### Finding the biaxial strain in the (001) plane that gives Ba2LaTaO6 (C2/m) a target band gap

We look for the biaxial strain in the (001) plane at which Ba2LaTaO6 (C2/m) has a band gap of 3.46 eV, within 0.01 eV, and run LDA calculations in VASP to find it. Runs exist only at the following settings: -3, -2, -1 and 0 %.

At 0 %, the first calculation yields 3.53 eV. A value that is too high at the outermost setting leaves only one direction open. The search therefore tries -2 % next and obtains 3.46 eV. That matches the target of 3.46 eV within the tolerance, and the search ends after two runs.